**How to find the strain along [001] under uniaxial stress that gives VMo4Si10 (I4/mmm) a wanted transverse strain**

We want to find the strain along [001] under uniaxial stress at which VMo4Si10 (I4/mmm) has a transverse strain of 0.14 %, allowing 0.03 % either way. Each run is a calculation with PET-OMAD-S in UPET 0.3.1. Runs are available at -1.6, -0.8, +0.8 and +1.6 % and at no other settings.

Starting at +0.8 %, the calculation returns -0.16 %. Our current value is too low. Because a crystal that is stretched in one direction usually shrinks across it, the next run uses -1.6 %, and the result is 0.31 %. The straight line through our last two points crosses the target near -0.73 %. Running at -0.8 %, the closest setting, gives 0.15 %. This result is close enough to the target, so the search stops after three runs.